The task here is to find the share of Sb replaced by As that brings the lattice parameter a of GaSb (zinc blende) to 5.81 Å, with a tolerance of 0.02 Å. The answer comes from calculations with PBEsol using GPAW 26.7.0. Calculations are available only at the following settings: 0, 25, 50, 75 and 100 %.

A first run at 50 % yields 5.91 Å. This is too high, and a single run does not show which way to go. So a second run is made at 25 %. It gives 6.01 Å. From a straight line through the two most recent results, the target lies at about 75 %. So the next run is at 75 %, the nearest available setting. It gives 5.80 Å. This is within the tolerance of the target, so the search ends here.